The task is to find, among 11 crystals of space group Amm2, one whose effective electron mass equals 0.605 mₑ to within 0.030 mₑ. Candidates are calculated one after another with PBE, using CP2K 2026.2. The atomic positions and cell shapes come from a prior relaxation at the PBEsol level. The table below lists the candidates together with their band gap, as obtained in earlier calculations.

```
candidate   band gap (eV)
Ta3NbO10              2.7
Zr3HfO8               4.1
Zr3HfS8               0.8
NaLaTi2O6             1.9
Ga2B2PN3              0.6
TaBiSb2O10            0.9
Sr2NbSbO6             2.7
BaSrPb2HF7            3.3
Ga3AlN4               2.2
YGa3N4                1.0
BaSn2PbO6             1.1
```

Previous results for crystals of space group Amm2 reveal that the band gap and the effective electron mass tend to rise together, those with a larger band gap mostly having a larger effective electron mass. This helps to narrow the search. Calculated first, Ta3NbO10 has an effective electron mass of 0.877 mₑ. Since the value is too high, the next candidate should have a smaller band gap. NaLaTi2O6, with 1.9 eV, gives 0.593 mₑ. The result identifies this crystal as the one sought, which concludes the search.